Tuning the mean nearest-neighbour distance of LiNbO2 (P6_3/mmc) through the biaxial strain in the (0001) plane

At which biaxial strain in the (0001) plane does the mean nearest-neighbour distance of LiNbO2 (P6_3/mmc) reach 2.0682 Å, within 0.0020 Å? We answer this with a series of LDA calculations in Quantum ESPRESSO. Only the settings -1.5, -0.75, 0, +0.75 and +1.5 % were available for the calculations, and any answer must be drawn from them.

The first run, at 0 %, gives 2.0854 Å. The value so far was too high. Because stretching a crystal usually moves its atoms apart, the next run used −1.5 %, which gave 2.0681 Å. That is close enough to the target of 2.0682 Å, and the search is complete after two runs.